**The electron affinity of sheets that contain selenium: a targeted search**

The question addressed here is which of 9 sheets that contain selenium has an electron affinity of 5.135 eV, within 0.050 eV. The electron affinity is calculated with HSE06@PBE in GPAW 26.7.0, one candidate at a time. Prior to these calculations, all structures were relaxed with r2SCAN+D3(BJ). The band gap of each candidate is known from earlier calculations and is listed below.

```
candidate          form  band gap (eV)
Zr2HfSe6       2 layers          1.319
WMoSe4     single layer          1.964
Hf2Se3S        3 layers          1.351
MoTeSe         4 layers          0.970
GeSn3Se8       2 layers          0.967
AgBiP2Se6      4 layers          2.034
Zr3Se2S4   single layer          1.921
In2Se3         2 layers          1.519
Hf3SeS5        3 layers          1.950
```

For sheets that contain selenium, earlier results indicate that the electron affinity is mostly smaller where the band gap is larger. The choice of the next candidate follows this. Starting with WMoSe4, the calculation gives an electron affinity of 3.374 eV. With the value too low, MoTeSe is chosen next for its smaller band gap of 0.970 eV. Its result is 4.078 eV. Since the value is too low, a candidate with a smaller band gap follows, namely GeSn3Se8 with 0.967 eV. The calculation gives 5.328 eV. The search ends here without a match. Taken together with the guiding rule, the results so far place the band gap of the wanted crystal between 0.967 eV and 0.970 eV, yet none of the untried candidates falls in this interval. The closest result, obtained after three runs, was that of GeSn3Se8, at 5.328 eV.